Calculations with SevenNet-l3i5 (SevenNet) were used to establish which pressure brings the lattice parameter a of Sb (bcc) to 3.7199 Å, with a tolerance of 0.0040 Å. Only the settings 0, 1, 2 and 4 GPa were accessible in the calculations.

At 2 GPa, the initial value is 3.7564 Å. Given that pressure usually shortens the lattice parameters, and that the value so far is too high, the next setting is 4 GPa. It gives 3.7197 Å. That is close enough to 3.7199 Å, and the search concludes after two runs. To obtain 3.7199 Å exactly, interpolation between the runs suggests a setting of about 3.99 GPa.